At which thickness of a film with (110) faces does the minimum direct gap of ZnSe (zinc blende) reach 2.335 eV, within 0.010 eV? Calculations with r2SCAN in GPAW are used to find it. The available settings are 6, 8, 10 and 12 Å, and runs at any other setting are not possible.

A first calculation at 12 Å yields 2.256 eV. Too low at the extreme setting, so the next run moves inward. At 10 Å the result is 2.330 eV. That meets the target of 2.335 eV. Search complete.